Finding the biaxial strain in the (001) plane that gives Ta2Nb2Si3Ge (Pm) a target density

We want the biaxial strain in the (001) plane at which Ta2Nb2Si3Ge (Pm) has a density of 8.85 g/cm³, to within 0.01 g/cm³. The runs use PET-OMat-S in UPET 0.3.1. The available settings are -1.5, -0.75, 0, +0.75 and +1.5 %. There are no runs at any other setting.

Starting point: +1.5 %, which gives 8.80 g/cm³. The value so far is too low. Since stretching a crystal usually lowers its density, the next setting to try is 0 %, on the side that this points to. It gives 8.90 g/cm³.

A straight line through the last two runs reaches the target at about +0.75 %. The nearest available setting is +0.75 %, which gives 8.85 g/cm³. This lies within the tolerance of the target, and the search is done.